We look for a crystal with a shear modulus of 38.4 GPa, allowing 2.0 GPa. There are 10 candidates, all crystals of space group I-4 that contain oxygen. The calculations use SevenNet-l3i5 in SevenNet, one candidate at a time.

The volume per atom of every candidate is known from earlier calculations. Here they are.

| candidate | volume per atom (Å³) |
|---|---|
| ScSbO4 | 27.19 |
| TaNbAl2O8 | 9.93 |
| YNbSi2O8 | 10.27 |
| SrCaMo2O8 | 14.45 |
| SrCaW2O8 | 14.49 |
| ZrHfGe2O8 | 10.71 |
| Zr2SiGeO8 | 10.50 |
| ZrHfSiGeO8 | 10.36 |
| GeCO4 | 11.45 |
| SrCaWMoO8 | 14.47 |

We choose by volume per atom. For crystals of space group I-4 that contain oxygen, a larger volume per atom has mostly gone with a lower shear modulus. SrCaW2O8 is calculated first. Its shear modulus is 26.1 GPa. Too low. Next is GeCO4, whose volume per atom is smaller (11.45 Å³). The result is 37.1 GPa. This crystal matches the target. The search ends.